**Strain along [111] under uniaxial stress required for a given density of Hf4BC3 (Pm-3m)**

Calculations with PBEsol in Quantum ESPRESSO 7.5 are used to find the strain along [111] under uniaxial stress that gives Hf4BC3 (Pm-3m) a density of 12.409 g/cm³, with a tolerance of 0.008 g/cm³. Runs are available at 0, +0.8, +1.6 and +2.4 % and at no intermediate or further settings.

The run at 0 % is the first and gives 12.571 g/cm³. So far the result is too high. From physics, stretching a crystal usually lowers its density. Accordingly, +1.6 % was run next, and it gave 12.466 g/cm³.

A straight line through the last two runs reaches the target at about +2.47 %. The nearest available setting is +2.4 %, which gives 12.412 g/cm³. This is within the tolerance, so the search ends after three runs.